What we want is the share of S replaced by Cl at which SnSeS (sheet) has a film height of 3.181 Å, give or take 0.003 Å. To find it, we run PBEsol calculations in GPAW. Before guessing, remember that the setting can only be 0, 8.33, 14.29 and 25 %, because those are the runs we are able to do.

At 25 %, the first calculation comes out at 3.278 Å.

Look at where we started: an end of the range, and the value was already too high. Only one direction is left, so we go to 8.33 %, which gives 3.182 Å.

Here the result is inside the tolerance, and the search is done after two runs.